Goal: find the share of Ti replaced by Zr at which HfTi3O8 (C222) has a lattice parameter c of 5.6455 Å, give or take 0.0100 Å. Method: PBEsol in VASP. The settings we could run are 0, 33.3, 66.7 and 100 %. Nothing in between was computed.

The first calculation, at 0 %, gives 5.4034 Å.

First run: an extreme setting, and the value is too low. There is nothing further out in that direction, so the search moves the other way. 33.3 % gives 5.4915 Å.

Drawing a straight line through the last two results puts the target near 92 %. I ran the nearest setting, 100 %, and got 5.6484 Å.

Close enough to the target of 5.6455 Å. Done after three runs.

A summary of each run follows, listed in the order it was done.

```
share replaced (%)   c (Å)
0                   5.4034
33.3                5.4915
100                 5.6484
```